**Searching crystals that contain magnesium for a target longitudinal speed of sound**

The task is to find, among 8 crystals that contain magnesium, a crystal whose longitudinal speed of sound is 5.646 km/s within 0.080 km/s. Calculations with PET-OMat-S in UPET treat one candidate after another.

The table below gives the known mean atomic mass of every candidate.

```
candidate              mean atomic mass (u)
MgVAsP (P-6m2)                        45.29
LaMg (CsCl type)                      81.61
MgAl4CoO8 (F-43m)                     22.80
Mg3HgTe2Se2 (Pmmm)                    85.83
Mg3Cu3P4 (P-43m)                      38.74
Mg4SnTeSe4 (R3m)                      65.94
Mg2ZrHfS6 (R3)                        51.07
LiMgSb (half-Heusler)                 51.00
```

Within crystals that contain magnesium, earlier results link a higher mean atomic mass to a lower longitudinal speed of sound in most cases. This points the search to the next candidate.

The calculation for MgAl4CoO8, the first candidate, gives 8.943 km/s.

Since the value exceeds the target, Mg4SnTeSe4 follows, with a higher mean atomic mass of 65.94 u. It yields 4.566 km/s.

Based on a straight line through the last two values, the target lies at a mean atomic mass of approximately 55.30 u. The closest candidate not yet calculated is Mg2ZrHfS6, at 51.07 u, and its result is 5.300 km/s.

The last two results, joined by a straight line, reach the target at a mean atomic mass of about 44.06 u. Next comes MgVAsP, the closest left at 45.29 u, which gives 5.628 km/s.

This result lies within the tolerance, which identifies the crystal being searched for.